We look for a crystal among 12 crystals that contain beryllium whose formation energy is -1.09 eV/atom, within 0.10 eV/atom. The formation energy is calculated with r2SCAN, using VASP 6.6.1, for one candidate after the other.

The mean nearest-neighbour distance of each candidate is known from earlier calculations and is listed below.

```json
[
  {"candidate": "RbBe2BO3F2", "structure": "R32", "mean nearest-neighbour distance (Å)": 1.60},
  {"candidate": "ZnBeS2", "structure": "I-42d", "mean nearest-neighbour distance (Å)": 2.17},
  {"candidate": "Zn2BeF6", "structure": "C222", "mean nearest-neighbour distance (Å)": 1.70},
  {"candidate": "Be2SiSnSb2As2", "structure": "P1", "mean nearest-neighbour distance (Å)": 2.38},
  {"candidate": "Sc2BeP2S", "structure": "P-6m2", "mean nearest-neighbour distance (Å)": 2.31},
  {"candidate": "BeCd5Se3S3", "structure": "P3m1", "mean nearest-neighbour distance (Å)": 2.48},
  {"candidate": "BeCd2SeS2", "structure": "Imm2", "mean nearest-neighbour distance (Å)": 2.28},
  {"candidate": "Be7HgTe8", "structure": "Pm", "mean nearest-neighbour distance (Å)": 2.47},
  {"candidate": "CaBe2Ge2", "structure": "P4/nmm", "mean nearest-neighbour distance (Å)": 2.49},
  {"candidate": "Be2SiGeAsP3", "structure": "P1", "mean nearest-neighbour distance (Å)": 2.21},
  {"candidate": "Zn2BeHg3Te6", "structure": "Cm", "mean nearest-neighbour distance (Å)": 2.64},
  {"candidate": "LiBeAs", "structure": "P6_3/mmc", "mean nearest-neighbour distance (Å)": 2.41}
]
```

The choice of candidate is guided by earlier results for crystals that contain beryllium, in which a larger mean nearest-neighbour distance mostly came with a higher formation energy.

First, we calculate Zn2BeHg3Te6. The result is -0.31 eV/atom. The value lies above the target. We therefore choose a crystal with a smaller mean nearest-neighbour distance, namely Be2SiSnSb2As2 (2.38 Å), which gives -0.10 eV/atom. With Be2SiSnSb2As2, the value moved away from the target. The rule of thumb does not hold here, which means the mean nearest-neighbour distance is not all that counts. We continue. Since the result is above the target, we look for a smaller mean nearest-neighbour distance. ZnBeS2, at 2.17 Å, gives -1.09 eV/atom. Since this is close enough to -1.09 eV/atom, we have found the crystal and stop here after three runs.